Question: what biaxial strain in the (0001) plane gives AlPO4 (P3_121) an in-plane stress of 1.23 GPa, within 0.10 GPa? The runs below use PBE as implemented in GPAW. Runs are available at -2, -1, +1 and +2 % and at no other settings.

Starting at +1 %, I get 0.64 GPa. So far the result is too low. Because more stretching needs more tensile stress, the next run used +2 %. It gives 1.24 GPa. It matches the target of 1.23 GPa within the tolerance. Search complete.